At which biaxial strain in its plane does the film height of Ge2Bi2Se5 (single layer) reach 13.568 Å, within 0.010 Å? This section answers the question with MACE-MPA-0 calculations in MACE. Calculations are available only at -0.5, 0, +0.5 and +1 %.

The initial run is made at 0 % and gives 13.489 Å.

The result lies below the target. To find out which way to move, a second run is made at +0.5 %, giving 13.406 Å.

A straight line through the previous two results crosses the target at about -0.48 %. Taking the nearest available setting, -0.5 %, yields 13.572 Å.

This meets the target 13.568 Å within the tolerance, and no further run is needed.